Among 8 crystals of two elements, the aim is a volume per atom of 13.321 Å³ (tolerance 0.500 Å³). Candidates are calculated one by one using r2SCAN+rVV10 in the unnamed plane-wave code. The following table gives the known mean atomic mass of every candidate.

| candidate | mean atomic mass (u) |
|---|---|
| LuMg3 (Cu3Au type) | 61.97 |
| ZnO (P4/nmm) | 40.69 |
| CrB2 (P6_3/mmc) | 24.54 |
| In2Rh (P4/mmm) | 110.85 |
| SnSe (Cmcm) | 98.84 |
| InTe (P6_3/mmc) | 121.21 |
| NbSe2 (CdI2 type) | 83.62 |
| SnSe2 (CdI2 type) | 92.22 |

Among crystals of two elements, previous calculations indicate that those with a higher mean atomic mass tend to have a larger volume per atom. The search uses this trend.

First, NbSe2 is calculated, yielding 22.020 Å³. The result exceeds the target. We turn to ZnO, whose mean atomic mass is lower at 40.69 u, and obtain 13.120 Å³. After two runs, ZnO satisfies the target with a value of 13.120 Å³.